The goal is a lattice parameter a of 2.571 Å, within 0.001 Å, for Al2B4AsN5 (P3m1), and the setting we vary is the pressure. All runs use PBE+D3(BJ) in VASP. The calculations can only be carried out at 0, 1.5, 3 and 6 GPa, so the answer has to come from among these settings.

At 0 GPa, the first calculation yields 2.592 Å. Our current value is too high. Physics points the way here: pressure usually shortens the lattice parameters. Following that, we moved to 1.5 GPa and obtained 2.586 Å. The linear estimate from the last two runs is about 5.2 GPa. The closest setting we can use is 6 GPa, which yields 2.572 Å. This meets the tolerance, and the search is finished.